This section searches 11 crystals of four elements for a volume per atom of 11.499 Å³ within 0.400 Å³, calculating one candidate at a time with PBE in VASP. The table below gives the known mean atomic mass of every candidate.

```
candidate           mean atomic mass (u)
KLaIrO4 (I4mm)                      62.0
Lu2ScAlO6 (P4/mmm)                  51.8
Al2Ga4As3P3 (Cm)                    54.2
ZrHfZn2O6 (P4/mmm)                  49.6
InCoAu2P7 (P2_1/m)                  71.3
Mg2Hg2SeS3 (P3m1)                   78.1
Nb2SbPS2 (Cm)                       67.1
AlGa5As3P3 (Pm)                     57.8
Mg8ZnCdO10 (P2/m)                   26.6
Fe2Co4SiPb (R-3m)                   72.8
ZnHgC2O6 (R-3)                      38.6
```

In earlier results for crystals of four elements, the mean atomic mass and the volume per atom mostly rise together, a higher mean atomic mass corresponding to a larger volume per atom. This trend directs the search. The first calculation, for KLaIrO4, yields a volume per atom of 14.170 Å³. The result exceeds the target. The next candidate is therefore Al2Ga4As3P3, whose mean atomic mass is lower at 54.2 u. Its result is 22.216 Å³. Contrary to expectation, the calculation for Al2Ga4As3P3 moves the result away from the target. The mean atomic mass is therefore not decisive by itself. The search is continued. Being above the target, the result points to a crystal with a lower mean atomic mass. For Mg8ZnCdO10, with 26.6 u, the calculation gives 10.072 Å³. The value lies below the target. Choosing a higher mean atomic mass, the next candidate is ZnHgC2O6 at 38.6 u, giving 11.275 Å³. With this result the search among the crystals is complete, after four runs.